**Finding a crystal with the right minimum direct gap among crystals that contain nitrogen**

Among 11 crystals that contain nitrogen, which one has a minimum direct gap of 1.5 eV, within 0.1 eV? We calculate the minimum direct gap one candidate at a time with PBE in PySCF. All crystal structures had been relaxed with PBEsol before these calculations were run.

Each candidate's mean atomic mass is already available, as listed here:

```
candidate,structure,mean atomic mass (u)
Si3N4,P6_3/m,20.0
YInN2,P-4m2,57.9
YAlN2,P4/mmm,36.0
ScAl2GaN4,P3m1,28.1
NaTiCuN2,P-4m2,32.5
Ga2InBN4,P3m1,40.1
ScAl2GaN4,Pm,28.1
RbTiCuN2,P-4m2,45.0
Ge3N4,P6_3/m,39.1
KTiCuN2,P-4m2,35.7
GaInN2,P3m1,53.1
```

We lean on earlier results for crystals that contain nitrogen here, which show that those with a higher mean atomic mass mostly have a smaller minimum direct gap. The first candidate is RbTiCuN2, with a minimum direct gap of 1.3 eV. Since that is too low, Ga2InBN4, with a lower mean atomic mass of 40.1 u, is next. Result: 0.9 eV. For Ga2InBN4 the rule of thumb fails, and the result drifts away from the target. So the mean atomic mass isn't everything, and we carry on. We're below the target, so we pick KTiCuN2, whose mean atomic mass of 35.7 u is lower. That gives 1.3 eV. Following a straight line through the last two results lands at a mean atomic mass near 33.5 u. NaTiCuN2, at 32.5 u, is the nearest remaining match, and it gives 1.4 eV. This is the one we wanted, and the search ends after four runs.